Crystals that contain carbon with a prescribed shear modulus

The target is a shear modulus of 112.35 GPa, within 5.00 GPa, among 13 crystals that contain carbon. Each candidate is calculated in turn with PET-MAD-S 1.6, using UPET 0.3.1. Earlier calculations give the formation energy of each candidate, as listed below.

```
candidate  structure  formation energy (eV/atom)
Ta4NbMoC6         Cm                       -0.60
ScAuC         P6_3mc                        0.02
TiNb3WC5         R3m                       -0.60
MgZn2C3N6       C2/m                       -0.38
Lu6ZnSnC2     P4/mmm                       -0.65
HfTiC2        P4/nmm                       -1.05
WMoC          Pca2_1                       -0.10
NbSiC2           R3m                       -0.02
ZrWC2           Pmm2                       -0.25
HfTi2CN2        P3m1                       -1.70
ZrTa5C6         C2/m                       -0.79
Zr6AlSiC4      P-6m2                       -0.92
V6AlSiC4       P-6m2                       -0.63
```

Within crystals that contain carbon, earlier results link a higher formation energy to a lower shear modulus in most cases, which guides the choice of candidates.

The first candidate is NbSiC2, with a shear modulus of 96.51 GPa.

The value is below the target. A candidate with a lower formation energy, ZrWC2 at -0.25 eV/atom, gives 137.14 GPa.

Linear estimate: a formation energy near -0.11 eV/atom. The closest remaining candidate is WMoC, at -0.10 eV/atom, with a result of 113.82 GPa.

The search ends here, since this crystal meets the target of 112.35 GPa.